Determination of the biaxial strain in the (010) plane yielding a specified mean nearest-neighbour distance for ZrTaC2 (Pmm2)

A mean nearest-neighbour distance of 2.2824 Å, within 0.0010 Å, was sought for ZrTaC2 (Pmm2) by varying the biaxial strain in the (010) plane. All runs were performed with MACE-MPA-0 in MACE. No settings other than -1, -0.5, 0, +0.5 and +1 % can be used in the calculations.

The first run, at -1 %, gave 2.2713 Å. The result up to this point was too low. This, together with the fact that stretching a crystal usually moves its atoms apart, led to 0 % being calculated next, and 2.2819 Å was obtained. The value agrees with the target of 2.2824 Å within the tolerance, and the search was therefore stopped after two runs.